To find a crystal among 11 crystals of space group P4/mmm whose Young's modulus equals 370.0 GPa within 10.0 GPa, we calculated the Young's modulus candidate by candidate using PET-OMAD-S in UPET.

The table below lists the mean nearest-neighbour distance of each candidate, as known from earlier calculations.

| candidate | mean nearest-neighbour distance (Å) |
|---|---|
| TaNbC2 | 2.22 |
| NaLiSc2Te4 | 2.89 |
| MgGeTeSe | 2.84 |
| Al2RhIr | 2.58 |
| RhIr | 2.69 |
| Na2Mg3P2S | 2.61 |
| Y6GaPbC2 | 2.61 |
| ZrHfC2 | 2.32 |
| YScCu2 | 2.88 |
| TiGa | 2.77 |
| Zr3Pd5 | 2.78 |

Earlier results for crystals of space group P4/mmm show that those with a larger mean nearest-neighbour distance mostly have a lower Young's modulus, and this trend guided the choice among the candidates. The first candidate, Y6GaPbC2, gives a Young's modulus of 155.0 GPa. As the value lies below the target, the search continued with TaNbC2, which has a smaller mean nearest-neighbour distance of 2.22 Å and gives 367.1 GPa. Its value matches the target of 370.0 GPa within the tolerance, so this is the crystal that was sought.